Finding the share of Sc replaced by Mg at which ScN (zinc blende) reaches a given lattice parameter a

We seek the share of Sc replaced by Mg at which ScN (zinc blende) has a lattice parameter a of 4.896 Å. A deviation of 0.001 Å is accepted. The lattice parameter a is calculated with SevenNet-l3i5, using SevenNet 0.13.0. The choice of setting is limited. A run can be made at 0, 3.7, 6.25 and 12.5 % only.

The first run, at 6.25 %, gives 4.885 Å. This is too low. One run does not show which way to go. A second run is therefore made at 3.7 %. It gives 4.888 Å. The step was in the right direction but too small. The next setting is 0 %. There the value is 4.895 Å. This lies within the tolerance of the target, so the search ends.